The following runs, performed with r2SCAN in GPAW, seek the biaxial strain in its plane that brings the minimum optical phonon frequency of MoS2 (single layer) to 272 cm⁻¹, with a tolerance of 1 cm⁻¹. Calculations are available only at the following settings: -1.2, 0, +1.2 and +2.4 %.

The search begins at 0 %, where the result is 281 cm⁻¹. As the result exceeds the target and the direction of change is not yet known, a further run follows at -1.2 %, giving 285 cm⁻¹.

A linear estimate based on the last two results places the target near +2.7 %. The closest setting that can be used is +2.4 %, and it yields 272 cm⁻¹. The result is within the tolerance, so no further run is needed. In total, three runs were made.

A complete list of the runs, arranged in the order in which they were made, is given in the table below.

| strain (%) | min. optical phonon at Γ (cm⁻¹) |
|---|---|
| 0 | 281 |
| -1.2 | 285 |
| 2.4 | 272 |